Locating a prescribed maximum zone-centre phonon frequency without LO shift within a set of crystals of 5 elements

The search covers 12 crystals of 5 elements. The target is a maximum zone-centre phonon frequency without LO shift of 807 cm⁻¹ with a tolerance of 30 cm⁻¹, and each candidate is calculated singly with MACE-MPA-0 in MACE. Earlier calculations give the volume per atom of each candidate. The values are listed below.

| candidate | volume per atom (Å³) |
|---|---|
| CsCuH4SO5 (Cm) | 14.0 |
| AlIn2BSbAs3 (Cm) | 25.4 |
| Sr4AlGa3Si4H4 (P3m1) | 18.8 |
| ZrHfSiSnS8 (Pmmm) | 21.8 |
| NaTaNbAgO6 (R3) | 13.8 |
| Cu2GePbSe2S2 (C2) | 22.8 |
| Ba2Ca2ZnPd3O8 (P4/mmm) | 15.9 |
| MgAlGa3CdS8 (R3m) | 20.0 |
| KCaNbPbO6 (F-43m) | 14.3 |
| KScTaAlO6 (P4mm) | 11.9 |
| LaScInBiO6 (Pm) | 15.2 |
| Li4Hg2SiGeO8 (Pm) | 12.2 |

Earlier work on crystals of 5 elements links the volume per atom to the maximum zone-centre phonon frequency without LO shift inversely. Where the volume per atom is larger, the maximum zone-centre phonon frequency without LO shift mostly falls. This guides the selection.

The first candidate is LaScInBiO6. Its maximum zone-centre phonon frequency without LO shift comes out as 613 cm⁻¹.

Too low a value calls for a smaller volume per atom. The candidate CsCuH4SO5, with 14.0 Å³, is calculated next and gives 3163 cm⁻¹.

The last two results define a straight line that meets the target at a volume per atom near 15.1 Å³. The candidate KCaNbPbO6, with 14.3 Å³, comes closest. The calculation gives 788 cm⁻¹.

It meets the target of 807 cm⁻¹ within the tolerance. The search ends after three runs.